## Adjusting biaxial strain in the (001) plane to reach a set mean nearest-neighbour distance for Ga5InN6 (Cm)

Task: find the biaxial strain in the (001) plane at which the mean nearest-neighbour distance of Ga5InN6 (Cm) reaches 1.950 Å, within 0.001 Å. Calculations use PBEsol in Quantum ESPRESSO. No settings other than -1.5, -1, -0.5 and 0 % can be run.

At 0 %, the first calculation yields 1.958 Å. Status: the value is too high. It is known that stretching a crystal usually moves its atoms apart. Setting -1 % lies on the side this indicates, and its result is 1.950 Å. That meets the target of 1.950 Å within the set tolerance, so no further runs are needed.